Question: at which pressure does the minimum direct gap of ZrWO5 (I4mm) reach 1.48 eV, within 0.01 eV? Calculations with PBE in CP2K answer it. We can run at 0, 1.5, 3, 4.5 and 6 GPa only.

The first run, at 0 GPa, gives 1.36 eV. The opening run took the outermost setting and fell short of the target. This leaves a single direction open. Moving to 3 GPa gives 1.42 eV. A straight line through the last two runs reaches the target at about 6.0 GPa. The nearest available setting, 6 GPa, gives 1.48 eV. That is close enough to the target of 1.48 eV, and the search stops after three runs.

The table lists every run from this page in the order it was made.

\begin{tabular}{lr}
\hline
pressure (GPa) & minimum direct gap (eV) \\
\hline
0 & 1.36 \\
3 & 1.42 \\
6 & 1.48 \\
\hline
\end{tabular}